Problem: from 9 crystals that contain carbon, find a crystal with a minimum direct gap of 0.252 eV (tolerance 0.040 eV). The minimum direct gap is computed with WC in FLEUR for one candidate at a time. Before these calculations, the structures had been relaxed with a different method, PBEsol. Known mean atomic masses of the candidates:

| candidate | mean atomic mass (u) |
|---|---|
| ScIn3C3 (P6_3/mmc) | 60.78 |
| LuIn3C3 (P6_3/mmc) | 79.35 |
| HfC (zinc blende) | 95.25 |
| SiC (Imm2) | 20.05 |
| SnC (wurtzite) | 65.36 |
| TiSiC2 (P-4m2) | 24.99 |
| Si3PbC4 (P3m1) | 42.44 |
| HfSi4C5 (I-4m2) | 35.09 |
| LiBC (P6_3/mmc) | 9.92 |

For crystals that contain carbon, earlier results suggest that a higher mean atomic mass usually comes with a smaller minimum direct gap, so the choice follows that trend. The calculation for Si3PbC4, the first candidate, gives a minimum direct gap of 1.145 eV. This is too high, so a crystal with a higher mean atomic mass is taken next: LuIn3C3, with 79.35 u. It gives 0.279 eV. The search ends here after two runs: this crystal meets the target.